### Adjusting biaxial strain in its plane to reach a set mean nearest-neighbour distance for ZrHfTe2Se2 (single layer)

Objective: a mean nearest-neighbour distance of 2.7198 Å ± 0.0010 Å for ZrHfTe2Se2 (single layer), reached by adjusting the biaxial strain in its plane. Method: PBEsol, run in VASP 6.6.1. Only -1.5, 0, +1.5 and +3 % are available as settings for the runs.

Starting at -1.5 %, the result is 2.7124 Å. The result so far is too low, and stretching a crystal usually moves its atoms apart. On that basis the search continues with 0 %, which returns 2.7204 Å.

The search ends here, since the result is close enough to the target. Total: two runs. Interpolation gives approximately -0.11 % for an exact value of 2.7198 Å.